For MnFe2Co2NiPdPt (R3m), runs with MACE-MPA-0 in MACE search for the pressure that brings the lattice parameter a to 2.67 Å, within 0.01 Å. Sampling is restricted to 0, 3, 6 and 12 GPa, with nothing in between.

At 6 GPa, the first run gives 2.64 Å. The value so far is too low. Since pressure usually shortens the lattice parameters, the next run moves to 3 GPa, which gives 2.65 Å. Following a straight line through the last two runs leads to about -3.0 GPa. At 0 GPa, nearest to that, the result is 2.67 Å. The target of 2.67 Å is met within the tolerance, and the search is complete after three runs.